Selecting from crystals that contain antimony by effective electron mass

The effective electron mass is to be 1.15 mₑ, within 0.01 mₑ, for one of 11 crystals that contain antimony. Candidates are calculated singly with PBE+D4, using CP2K 2026.2. Earlier calculations give the minimum direct gap of each candidate, listed below.

| candidate | minimum direct gap (eV) |
|---|---|
| GaB2SbN2 (Cm) | 0.484 |
| Al2SbAs (P3m1) | 0.337 |
| Sr2AlSbO6 (Fm-3m) | 1.432 |
| AlGa2SbAs2 (Imm2) | 0.440 |
| SbPO4 (P2_1/m) | 4.064 |
| Sb4TeSeS2I4 (Pm) | 1.067 |
| Al3SbAs2 (Cm) | 0.775 |
| Al4SbAs2P (Pmm2) | 0.787 |
| Al3InSb2As2 (Amm2) | 0.360 |
| Al2SbAs (P-4m2) | 0.833 |
| Ca3SbN (Pm-3m) | 0.338 |

In earlier results for crystals that contain antimony, the minimum direct gap and effective electron mass mostly rise together, a larger minimum direct gap going with a larger effective electron mass. This shapes the choice.

Starting with Al2SbAs (P3m1), the calculated effective electron mass is 0.11 mₑ.

The result is too low, so a crystal with a larger minimum direct gap comes next: SbPO4, with a minimum direct gap of 4.064 eV. It gives 1.15 mₑ.

This is the crystal we were looking for, so the search ends here.